The mean nearest-neighbour distance of AlRh (CsCl type) as a function of pressure: work so far

We want to find the pressure at which the mean nearest-neighbour distance of AlRh (CsCl type) comes to 2.5666 Å, to within 0.0010 Å, using r2SCAN calculations in the unnamed code. Only the settings 0, 1.5, 3, 4.5 and 6 GPa are available for runs.

At 0 GPa, the starting point, the result is 2.5785 Å. Our current value was too high. Physics helps here: pressure usually brings the atoms closer together. That fixes the side of the next setting, 1.5 GPa, and the run there gave 2.5726 Å. A linear estimate from the two most recent runs gives about 3.0 GPa. The nearest available setting is 3 GPa, which yields 2.5669 Å. The value is within the tolerance, and we stopped the search at this point, after three runs in total.